Using PBEsol in Quantum ESPRESSO, we calculate the formation energy of 13 crystals that contain zinc one at a time until one lies within 0.0700 eV/atom of -0.7472 eV/atom.

The following table gives the volume per atom of the candidates, taken from earlier calculations.

| candidate | structure | volume per atom (Å³) |
|---|---|---|
| YZn | CsCl type | 21.8 |
| MgZnGeSnO6 | R3 | 10.6 |
| Zn5Se2S3 | R3m | 20.4 |
| SrZnH2F2 | Cmmm | 14.3 |
| Mg3Zn2Se5 | Immm | 19.5 |
| MgZnAl3GaO8 | R3m | 9.7 |
| Mg2ZnCdO4 | R-3m | 10.4 |
| ZnCoAsBr | R3m | 19.5 |
| ZnSiN2 | Pna2_1 | 10.3 |
| ZnCdO2 | Cm | 13.8 |
| Ti2ZnPt | P4/mmm | 15.1 |
| Mg5ZnSe6 | Cmmm | 19.9 |
| LiZn3 | P6_3/mmc | 13.5 |

The search is guided by earlier results for crystals that contain zinc: where the volume per atom is larger, the formation energy is mostly higher too. We start with Mg3Zn2Se5 and obtain a formation energy of -0.9026 eV/atom. This is too low, so the next candidate has a larger volume per atom: Zn5Se2S3, with 20.4 Å³. It gives -0.7478 eV/atom. The search ends with this crystal, which meets the target after two runs.